## Identification of a crystal with a target formation energy among crystals that contain bismuth

Among 10 crystals that contain bismuth, the one with a formation energy of −1.7343 eV/atom, within 0.1000 eV/atom, was sought. The formation energy was calculated for one candidate at a time at the PBEsol level with Quantum ESPRESSO 7.5.

The mean atomic mass of each candidate, which is already known, is listed in the following table.

| candidate | mean atomic mass (u) |
|---|---|
| Pb11Bi (Pmm2) | 207 |
| NiBi (NiAs type) | 134 |
| LaIn4Bi3O12 (Pm) | 71 |
| Bi4PClO4 (C2/m) | 97 |
| CaTa2Bi2O9 (I4/mmm) | 69 |
| LaScTiBiO6 (Pm) | 54 |
| BaReBiSb (I4/mmm) | 164 |
| Mg2CdBi2 (P-3m1) | 116 |
| SrBi3 (Cu3Au type) | 179 |
| Sr2ScBiO6 (R-3) | 53 |

Candidates were selected with the help of earlier results for crystals that contain bismuth, which show that a higher mean atomic mass mostly coincides with a higher formation energy.

For SrBi3, the first candidate, the formation energy was calculated as −0.4935 eV/atom. Since the value exceeded the target, Mg2CdBi2, with a lower mean atomic mass of 116 u, was calculated next, yielding −0.0791 eV/atom. The result for Mg2CdBi2 moved away from the target, contrary to the rule of thumb, which indicates that the mean atomic mass is not the only factor. The search was nevertheless continued. As the value was too high, Sr2ScBiO6 was taken next because of its lower mean atomic mass of 53 u. A value of −2.4998 eV/atom was obtained. According to a linear estimate, the target corresponded to a mean atomic mass of about 73 u. The next candidate was LaIn4Bi3O12 (71 u), which gave −1.6927 eV/atom. With this value, the crystal sought was found, and no further candidates were examined.